Which of 11 crystals of space group I-4m2 that contain phosphorus has a maximum zone-centre phonon frequency without LO shift of 459.06 cm⁻¹, to within 7.00 cm⁻¹? The maximum zone-centre phonon frequency without LO shift is obtained candidate by candidate from MACE-MPA-0 calculations in MACE. Each candidate's bulk modulus has been determined in earlier calculations. The values are as follows.

```
candidate	bulk modulus (GPa)
GaIn2Bi2P	44
AlB2PN2	156
GaIn2As2P	60
AlGa4As4P	72
Al3As2P	88
GaIn4As4P	57
Al4GaP5	93
Ga5As4P	69
CaLiNiP2	81
GaIn2Sb2P	50
In5AsP4	66
```

Earlier results for crystals of space group I-4m2 that contain phosphorus show that those with a higher bulk modulus mostly have a higher maximum zone-centre phonon frequency without LO shift. This trend guides the choice of candidates.

The initial calculation, for GaIn2Bi2P, yields 257.60 cm⁻¹. Since the result is too low, Al4GaP5 is chosen next for its higher bulk modulus (93 GPa). Its calculation yields 455.60 cm⁻¹. The result matches the target of 459.06 cm⁻¹ within the tolerance, so this is the crystal that was looked for.